I am looking for the pressure at which the band gap of In4Se3S (R3m) comes to 0.89 eV (within 0.01 eV), using r2SCAN+D3(BJ) in VASP. Before these calculations, the structures had been relaxed with PBE+D3(BJ). Runs are possible only at 0, 1, 2 and 4 GPa, so the answer has to come from these settings.

At 0 GPa I get 0.62 eV.

First run: extreme setting, value too low. Remaining settings lie on one side. Run at 2 GPa gives 0.73 eV.

A straight line through the last two runs reaches the target at about 4.9 GPa. The nearest available setting is 4 GPa, which gives 0.88 eV.

This meets the target within the tolerance, so I concluded the search after three runs.